Which of 12 crystals that contain iron has a c-axis product of resistivity and mean free path of 27.475 ×10⁻¹⁶ Ω m², within 0.500 ×10⁻¹⁶ Ω m²? The c-axis product of resistivity and mean free path is calculated with PBEsol in VASP, one candidate at a time.

The volume per atom of each candidate is known from earlier calculations:

| candidate | structure | volume per atom (Å³) |
|---|---|---|
| HfFeCoNi | P4mm | 13.017 |
| BaFe2P2 | I4/mmm | 17.344 |
| FeCo | P4/nmm | 10.798 |
| FeCo2Pd | P-6m2 | 11.824 |
| SrFe2As2 | I4/mmm | 17.394 |
| CrFe | P4/nmm | 10.944 |
| FeCoPt | I4mm | 12.419 |
| FeCoNi | I4mm | 10.646 |
| CaFe2P2 | I4/mmm | 13.868 |
| LaFe2P2 | I4/mmm | 15.284 |
| FeNi | I4_1/amd | 10.822 |
| FeCoPd | I4mm | 12.336 |

The choice is guided by a trend seen earlier for crystals that contain iron. Those with a larger volume per atom mostly show a larger c-axis product of resistivity and mean free path. The first candidate is FeCoPd, with a c-axis product of resistivity and mean free path of 16.811 ×10⁻¹⁶ Ω m². The result is too low. We move to a crystal with a larger volume per atom, BaFe2P2 (17.344 Å³), which gives 27.426 ×10⁻¹⁶ Ω m². So this crystal meets the target 27.475 ×10⁻¹⁶ Ω m², and no further candidates need to be checked.